# A target density among crystals that contain copper

We look for a crystal among 15 crystals that contain copper whose density is 11.2 g/cm³, to within 0.5 g/cm³. Each candidate is calculated in turn, using PBE in SIESTA 5.4.2. The following table gives the mean atomic mass of all candidates. These values were available before the search.

```
candidate	mean atomic mass (u)
CuPd5Sn2 (Pmm2)	104
CuPt3 (Cu3Au type)	162
CuPd5As2P2 (Fmm2)	81
Cu6Pt (C2/m)	82
Al4CoCu3 (P3m1)	45
CuPtIr (P3m1)	150
MgZn2Cu (Heusler)	55
InCu (WC type)	89
Cu5HgSbO6 (P-31c)	57
InCu2 (P6_3/mmc)	81
AlCu3 (Pmmn)	54
NiCu (R-3m)	61
CuAuSn (I4/mmm)	126
AlCu (NiAs type)	45
CuPdSnBi (Pmm2)	124
```

For crystals that contain copper, earlier results link the mean atomic mass and the density. Where the mean atomic mass is higher, the density is mostly higher. This guides the selection.

The first candidate is InCu. Its density comes out as 8.1 g/cm³. The result falls short of the target. So we choose CuAuSn, whose mean atomic mass is higher at 126 u. Its result is 11.2 g/cm³. This is the crystal that was looked for. No further candidates need to be checked.